# Tuning the lattice parameter b of Ge2CSO (Cc) through the share of Ge replaced by Si

In this example we search for a value of the share of Ge replaced by Si. At that value, the lattice parameter b of Ge2CSO (Cc) should be 6.50 Å, give or take 0.01 Å. We use PBE in GPAW 26.7.0 for every run. Only the following settings can be chosen for a run: 0, 50, 75 and 100 %.

First we try 50 %. We obtain 6.38 Å. The result is below the target. We do not yet know the direction to move. We try 75 % and get 6.31 Å.

From the last two runs, a linear estimate gives about 7 %. The nearest available setting is 0 %. It yields 6.50 Å. This result is within the tolerance. No more runs are needed.